Determination of the biaxial strain in the (001) plane required for a given density of Ni3PtSiGe3 (Pm)

Calculations with PBEsol, carried out in VASP 6.6.1, are used to find the biaxial strain in the (001) plane at which Ni3PtSiGe3 (Pm) has a density of 9.353 g/cm³, to within 0.010 g/cm³. At settings other than -1.6, -0.8, 0, +0.8 and +1.6 %, no runs could be done.

Starting at +1.6 %, one obtains 9.283 g/cm³.

It is known that stretching a crystal usually lowers its density. With the current value too low, the search therefore moves to 0 %, where the result is 9.420 g/cm³.

A linear estimate from the last two results places the target near +0.78 %. The run is made at +0.8 %, the closest available setting, and yields 9.351 g/cm³.

This result is close enough to the target of 9.353 g/cm³, so the search stops here, after three runs in total.

The runs described above are listed below in the order in which they were carried out.

| strain (%) | density (g/cm³) |
|---|---|
| 1.6 | 9.283 |
| 0 | 9.420 |
| 0.8 | 9.351 |